## Adjustment of pressure to meet a mean nearest-neighbour distance specification for HfTiS4 (P-4m2)

The task is to locate the pressure at which HfTiS4 (P-4m2) reaches a mean nearest-neighbour distance of 2.450 Å, with a tolerance of 0.003 Å. Calculations were done with PBE in Quantum ESPRESSO 7.5. Only the following settings can be checked: 0, 4, 8, 12 and 16 GPa.

A first calculation at 0 GPa returns 2.483 Å. The value so far is too high. Since pressure usually brings the atoms closer together, the next run moves to 8 GPa, which gives 2.449 Å. That is within tolerance of the target, so the search stops here. For reference, interpolation gives about 7.76 GPa as the setting for exactly 2.450 Å.